Which of 11 crystals of space group Pm reaches a maximum zone-centre phonon frequency without LO shift of 764.30 cm⁻¹, within 20.00 cm⁻¹? PET-OMAD-S calculations in UPET 0.3.1 test one candidate at a time. The table lists the volume per atom of each candidate, as known from earlier calculations.

| candidate | volume per atom (Å³) |
|---|---|
| Cd3Pd3P2 | 17.274 |
| Zn2Hg2Te3S | 28.810 |
| Zr3Si5Ge4C4 | 14.807 |
| Mg3CdTe2Se2 | 30.010 |
| Si5Ge4SnC2 | 17.504 |
| YSc2AlN4 | 13.362 |
| Hf6CN3 | 13.804 |
| AlGa4In3N8 | 12.756 |
| Co2Sb2SO | 15.150 |
| Zn2Pb2Te3S | 29.072 |
| Ga7BN8 | 10.548 |

For crystals of space group Pm, earlier results suggest that the maximum zone-centre phonon frequency without LO shift is mostly lower where the volume per atom is larger, so the choice follows the volume per atom. First candidate: Hf6CN3, with a maximum zone-centre phonon frequency without LO shift of 615.07 cm⁻¹. Since the result falls short of the target, the next candidate is chosen with a smaller volume per atom. This is Ga7BN8, with a volume per atom of 10.548 Å³, and its calculation yields 774.04 cm⁻¹. This crystal is the one the search was looking for.